The electron affinity of sheets that contain oxygen: a search for a given value

Which of 16 sheets that contain oxygen has an electron affinity of 1.2 eV, within 0.2 eV, is examined here with HSE06@PBE in GPAW, the electron affinity being calculated for one candidate at a time. The crystal structures had previously been relaxed with PBE+D3(BJ).

Earlier calculations provide the band gap for each candidate, as summarized below.

```
candidate          form  band gap (eV)
BiIO           3 layers          2.314
SI2O6          2 layers          3.156
SnPbO2         2 layers          2.444
LaYI2O2    single layer          4.776
TeO2       single layer          3.654
LiIO4          2 layers          4.012
BiClO      single layer          3.783
CaH2O2         4 layers          5.333
Li4I2O     single layer          5.441
Nb2O5      single layer          4.817
SnO            4 layers          2.315
Hg2GeO4        2 layers          3.696
CdBiClO2       2 layers          4.067
Hg3B2O6    single layer          5.150
AgNO2          3 layers          2.123
MgZnH4O4   single layer          4.363
```

The choice of candidates was guided by earlier results for sheets that contain oxygen, according to which those with a larger band gap mostly show a smaller electron affinity. A value of 5.4 eV is found for the first candidate, AgNO2. This result is too high, so a crystal with a larger band gap is taken next: Hg3B2O6, with a band gap of 5.150 eV. It gives 2.7 eV. The value is too high, and Li4I2O, having a larger band gap of 5.441 eV, is therefore examined. It gives 1.2 eV. The target of 1.2 eV is reached within the tolerance, and the search was completed after three runs with this crystal.